At which biaxial strain in the (0001) plane the in-plane stress of Ga2GeBi2Te7 (P3m1) reaches -0.69 GPa, within 0.05 GPa, is determined below by a series of rev-vdW-DF2 calculations in Quantum ESPRESSO. The available runs are restricted to the settings -1.5, -0.75, +0.75 and +1.5 %.

A first calculation at +1.5 % gives 0.39 GPa. The last value was too high. Because more stretching needs more tensile stress, the search continued at +0.75 %, where the value is 0.26 GPa.

Since the last step did not go far enough, the setting is advanced to -0.75 %, which yields -0.28 GPa. The last two results, joined by a straight line, reach the target at roughly -1.89 %. At -1.5 %, the nearest available setting, the result is -0.67 GPa. With this result the target of -0.69 GPa is met within the tolerance, and the search ends.